**Finding the pressure that gives FeCo2Ni3 (C2/m) a target mean nearest-neighbour distance**

The task is to find the pressure at which FeCo2Ni3 (C2/m) has a mean nearest-neighbour distance of 2.4126 Å, within 0.0040 Å. Calculations with EAM in LAMMPS provide the answer. For this task, you pick your runs from 0, 5, 10 and 20 GPa and from nothing else.

The first run, at 0 GPa, gives 2.4947 Å. The current value is too high. From physics we know that pressure usually brings the atoms closer together, so 5 GPa is the sensible next choice. It yields 2.4710 Å. The last two runs, joined by a straight line, suggest about 17.3 GPa. The closest available choice is 20 GPa, and it yields 2.4143 Å. The run at 20 GPa gives 2.4143 Å, close enough to 2.4126 Å. You stop here after three runs.